We look for the pressure that brings the Fermi velocity of SnSbCl (P3m1) to 3.933 ×10⁵ m/s, allowing a deviation of 0.040 ×10⁵ m/s. Each run uses PBE+D3(BJ) in Quantum ESPRESSO. Keep in mind that the crystal can be computed at 0, 2, 4 and 6 GPa only.

A first run is made at 0 GPa, and it gives 3.197 ×10⁵ m/s.

Next comes 4 GPa, which gives 3.725 ×10⁵ m/s. It is chosen because the first run, made at the extreme setting, gave a value that was too low, so only settings on the opposite side are left to try.

The linear estimate from the last two runs is about 5.6 GPa. The closest setting we can use is 6 GPa, and there the result is 3.933 ×10⁵ m/s.

The search is therefore complete after three runs, with the result within the tolerance.